Search among crystals of space group R3m for a crystal with the wanted band gap

Among 11 crystals of space group R3m, we look for one whose band gap equals 1.491 eV, within 0.060 eV, calculating one candidate after another with PBEsol in CP2K. A relaxation with PBE precedes these calculations and supplies the crystal structures. We already know the mean atomic mass of each candidate. The values follow.

```
candidate    mean atomic mass (u)
Al6GaP7                        32
Si4GeC5                        25
CdHgAsF                       102
CoNiPdIrSi8                    53
VWCN                           65
YSc2In2N5                      48
AlIn4Sb3N2                     88
Al6GaAs7                       54
InPd5Sn                       109
BaTiO3                         47
Al6GaSb7                       77
```

The search draws on earlier results for crystals of space group R3m, which show that a higher mean atomic mass mostly comes with a smaller band gap.

First, we calculate Al6GaP7 and obtain 1.403 eV. Too low, so we turn to Si4GeC5, whose mean atomic mass of 25 u is lower. It gives 1.506 eV. This crystal is the one the search looks for, so the search ends here.